Our question: among 15 crystals that contain silicon, which one has a minimum direct gap of 4.09 eV, to within 0.20 eV? Each candidate is calculated separately with PBE in the unnamed code. The following table collects the mean nearest-neighbour distance of each candidate from earlier calculations.

```
candidate    structure  mean nearest-neighbour distance (Å)
SiGeO4              C2                               1.6578
SiO2            I4/mmm                               1.6161
Si9Ge              R3m                               2.3714
Si6GeC7            R3m                               1.9015
ScInSi2O7           C2                               1.7279
Ti2Si3C5          P3m1                               1.9322
Si2GeSnO8           C2                               1.6738
SiO2          P4_2/mnm                               1.7739
In4SiGe3O14       R-3m                               1.9381
La2Si2O7         Fd-3m                               1.9752
CdSi2SnO7           C2                               1.7312
HfSi2GeO8        I-4m2                               1.7103
SiGeN2O           P2_1                               1.7072
HfSi2O6             C2                               1.6657
MgAg2SiS4       Pmn2_1                               2.2838
```

Earlier results tell us something helpful about crystals that contain silicon: those with a larger mean nearest-neighbour distance mostly have a smaller minimum direct gap. We let this guide the search. First up is In4SiGe3O14, for which we obtain 1.17 eV. We are below the target, so we go to SiO2 (I4/mmm), whose mean nearest-neighbour distance of 1.6161 Å is smaller. This gives 5.36 eV. From a linear estimate through the last two points, the target lay near a mean nearest-neighbour distance of 1.7137 Å. The nearest candidate left was HfSi2GeO8, with 1.7103 Å. Its result was 1.31 eV. If the mean nearest-neighbour distance and the result were linked by a straight line, the target would sit at about 1.6456 Å. We choose SiGeO4, whose mean nearest-neighbour distance of 1.6578 Å is closest, and get 4.19 eV. This crystal matches the target closely enough, and the search is complete.